# Screening crystals that contain calcium for a target band gap

We search 10 crystals that contain calcium for one with a band gap of 1.7 eV to within 0.1 eV, computing each candidate in turn with r2SCAN in GPAW.

For each candidate, the formation energy is known from earlier calculations and is listed below.

| candidate | structure | formation energy (eV/atom) |
|---|---|---|
| SrCa3Zn2N4 | Amm2 | -0.79 |
| CaAlInTe2S2 | C2 | -1.14 |
| CaCu4Pt | P-6m2 | -0.32 |
| CaGe2 | I4/mmm | -0.19 |
| Ca3AsBr3 | Pm-3m | -2.13 |
| CaZn3O4 | Pmm2 | -1.93 |
| BaCaTi2O6 | P4/mmm | -3.36 |
| SrCaZrHfO6 | F-43m | -3.51 |
| CaZrPI | R3m | -1.27 |
| Ca3AsI3 | Pm-3m | -1.78 |

For crystals that contain calcium, a smaller band gap has mostly been found together with a higher formation energy, and the selection relies on this. The search begins with Ca3AsBr3. Its calculated band gap is 2.0 eV. Too high: the next candidate needs a higher formation energy. CaZn3O4, at -1.93 eV/atom, yields 1.7 eV. The search concludes with this crystal, which matches the target.